### Finding the biaxial strain in the (010) plane that gives In5As3P2 (Imm2) a chosen band gap

Using r2SCAN in VASP 6.6.1, we look for the biaxial strain in the (010) plane that brings the band gap of In5As3P2 (Imm2) to 0.367 eV, within 0.009 eV. The set of possible runs is fixed: -0.75, 0, +0.75 and +1.5 %.

A first calculation at +1.5 % yields 0.240 eV. The first run used the setting at one end of the range, and its value came out too low. That leaves only the settings on one side, so +0.75 % is tried next. It gives 0.351 eV.

That was a move in the right direction, though not far enough, so we go on to 0 %, which gives 0.394 eV. None of the available settings is within the tolerance. The target, 0.367 eV, falls between the results for 0 % and +0.75 %, and these two are neighbours. Of the two, +0.75 % is closer, with 0.351 eV. Drawing a straight line between the two results gives about +0.47 % for the target.